Among 12 crystals of space group F-43m, one with a maximum zone-centre phonon frequency without LO shift of 833.4 cm⁻¹ is sought. The tolerance is 60.0 cm⁻¹. Candidates are calculated one after the other with PBEsol in GPAW 26.7.0.

Each candidate already has a calculated mean nearest-neighbour distance. The values are as follows.

```
candidate   mean nearest-neighbour distance (Å)
CsNaGeH6                                   1.92
CaSO4                                      1.60
Li2InCd                                    2.88
SrZrTiPbO6                                 2.14
LiInAgPd                                   2.76
Li2CdIr                                    2.70
TiGeO4                                     1.76
Li2InIr                                    2.70
TiAlIrRu                                   2.62
CsNaMnH6                                   1.94
TiAlAgIr                                   2.69
CsRbSnI6                                   3.14
```

Earlier results cover crystals of space group F-43m. In them, a lower maximum zone-centre phonon frequency without LO shift usually accompanies a larger mean nearest-neighbour distance. That trend guides which candidate comes next.

First candidate: Li2InCd. The calculation gives 323.7 cm⁻¹.

The value falls short. A smaller mean nearest-neighbour distance should help. TiAlIrRu has 2.62 Å and gives 331.2 cm⁻¹.

Too low. The next pick is SrZrTiPbO6, whose mean nearest-neighbour distance is smaller, at 2.14 Å. The result is 831.8 cm⁻¹.

This is the crystal sought. The search is complete.